**Looking through crystals that contain nitrogen for a target minimum direct gap**

We look for a crystal among 10 crystals that contain nitrogen whose minimum direct gap is 2.52 eV, within 0.09 eV. The minimum direct gap is calculated with PW91, using VASP, for one candidate after the other.

The mean nearest-neighbour distance of each candidate is known from earlier calculations and is listed below.

| candidate | structure | mean nearest-neighbour distance (Å) |
|---|---|---|
| YAl2InN4 | P-42m | 2.012 |
| ScAl2InN4 | P-42m | 1.982 |
| AlN | P6_3/mmc | 1.912 |
| AlN | NiAs type | 2.050 |
| AlN | zinc blende | 1.905 |
| AlB2N3 | I-4m2 | 1.654 |
| AlGa2P2N | Imm2 | 2.182 |
| Al2GaInN4 | P-42m | 1.959 |
| Hf3N4 | I-43d | 2.059 |
| GaAlN2 | P-4m2 | 1.922 |

For crystals that contain nitrogen, a larger mean nearest-neighbour distance has mostly gone together with a smaller minimum direct gap in earlier results, and this helps us decide which candidate to try.

A first calculation for Hf3N4 gives 1.94 eV. The value lies below the target. We therefore choose a crystal with a smaller mean nearest-neighbour distance, namely ScAl2InN4 (1.982 Å), which gives 2.51 eV. Since this is close enough to 2.52 eV, we have found the crystal and stop here after two runs.